**Which value of the pressure brings PbTiO3 (P4mm) to the wanted mean nearest-neighbour distance**

I wanted to find the pressure at which PbTiO3 (P4mm) has a mean nearest-neighbour distance of 2.0198 Å (tolerance 0.0010 Å), so I ran VASP 6.6.1 with PBEsol at several settings. I can't choose the setting freely. The runs can be done at 0, 5, 10 and 20 GPa and at no other values.

At 0 GPa, the first result was 1.9991 Å. The value from my first run was too low, and that run had used the last setting available in that direction. That left one side only, so I tried 5 GPa and got 2.0142 Å.

I was heading the right way but hadn't reached the target, so I tried 20 GPa next. The result was 2.0234 Å. From a linear estimate based on the last two results, the target should lie near 14.1 GPa. I ran the closest available setting, 10 GPa, and got 2.0195 Å. That falls within the tolerance, so I did not need further runs. It took four runs in all.